The electron affinity is to be calculated with r2SCAN+rVV10 in VASP 6.6.1, one crystal at a time, until one of 11 sheets that contain antimony is found with a value of 4.936 eV, within 0.030 eV.

The following values of mean nearest-neighbour distance come from earlier calculations on the candidates.

| candidate | form | mean nearest-neighbour distance (Å) |
|---|---|---|
| BSb | single layer | 2.15 |
| BiSbTe2S | single layer | 2.97 |
| SnBiSbTe4 | 2 layers | 3.05 |
| PbSb2Te4 | 2 layers | 3.09 |
| CoSbS3 | 2 layers | 2.32 |
| GeBiSbTe4 | single layer | 2.98 |
| Bi2Sb2Te4SeS | single layer | 2.96 |
| Sb4Se3S3 | 2 layers | 2.65 |
| Ge2Sb2Se5 | single layer | 2.79 |
| Sb4Te3Se3 | 2 layers | 2.87 |
| SnSb2Te4 | single layer | 3.06 |

For sheets that contain antimony, earlier results suggest that the mean nearest-neighbour distance and the electron affinity mostly move in opposite directions. Candidates with a larger mean nearest-neighbour distance are therefore expected to have a smaller electron affinity.

The first candidate is Bi2Sb2Te4SeS, with an electron affinity of 4.371 eV. The value is too low. We move to a smaller mean nearest-neighbour distance and take Sb4Se3S3 (2.65 Å), which gives 4.931 eV. This crystal is the one that was looked for, so the search ends here.